Here the task is to tune the strain along [1-100] under uniaxial stress until the volume per atom of TiB2 (P6/mmm) is 8.373 Å³, within 0.020 Å³. The runs are done with PET-MAD-S 1.6 in UPET. The available runs cover -2.4, -1.2, 0, +1.2 and +2.4 %, and no other settings.

At 0 %, the first calculation gives 8.543 Å³. The current value is too high. We know that stretching a crystal usually gives it more volume. That points to -1.2 % as the next setting, and it gives 8.455 Å³.

Drawing a straight line through the last two results, we expect the target at about -2.3 %. We run at the closest available setting, -2.4 %, and get 8.372 Å³. This is within the tolerance, so the search ends here.